## Locating a crystal with a set formation energy among crystals of space group P3m1 that contain selenium

Which of 11 crystals of space group P3m1 that contain selenium has a formation energy of -1.335 eV/atom, within 0.040 eV/atom? The formation energy is calculated with PET-MAD-S 1.6 in UPET 0.3.1, one candidate at a time.

Known mean atomic mass of the candidates:

| candidate | mean atomic mass (u) |
|---|---|
| Mg3Cd3Te5Se | 93.9 |
| Zn3Pb3Te5Se | 127.9 |
| Mg4TeSe3 | 57.7 |
| ZnHgSe2 | 106.0 |
| CdSnTeSe | 109.4 |
| LiScSeS | 40.7 |
| Zn5SnTeSe5 | 80.7 |
| GePb2Se3 | 120.7 |
| HgCdSe2 | 117.7 |
| ZnCdSeS | 72.2 |
| MgCd2Te2Se | 97.2 |

For crystals of space group P3m1 that contain selenium, earlier results link a higher mean atomic mass to a higher formation energy in most cases. The choice follows this rule. Starting with MgCd2Te2Se gives a formation energy of -0.831 eV/atom. This is too high, so the next candidate has a lower mean atomic mass: Mg4TeSe3, with 57.7 u. It gives -1.360 eV/atom. This meets the target within the tolerance, so the search ends here with this crystal.